Among 10 crystals of space group Cm, a crystal with a minimum direct gap of 3.495 eV is sought, within a tolerance of 0.100 eV. Each candidate is calculated in turn, with mBJ in VASP 6.6.1. The geometries were not relaxed in these calculations but taken from an earlier relaxation with PBEsol.

The mean atomic mass is already known for every candidate and is listed below.

\begin{tabular}{lr}
\hline
candidate & mean atomic mass (u) \\
\hline
Si7Pb & 50.5 \\
Ti3GeO8 & 28.7 \\
MgZnO2 & 30.4 \\
AlGa3In2P6 & 54.3 \\
AlGa3In2N6 & 45.8 \\
Pt4Se3S5 & 98.1 \\
K3Na3Au6As4 & 104.2 \\
AlGa3In2As6 & 76.3 \\
In2Cd3SnO8 & 58.1 \\
Al7InN8 & 26.0 \\
\hline
\end{tabular}

For crystals of space group Cm, previous results indicate that the minimum direct gap is mostly smaller when the mean atomic mass is higher. This is used to order the candidates. The search began with AlGa3In2N6. Its minimum direct gap came out as 2.121 eV. The result falls short of the target. The next candidate is therefore Al7InN8, whose mean atomic mass is lower at 26.0 u. Its result was 3.552 eV. This identifies the crystal in question, and no further candidates were examined.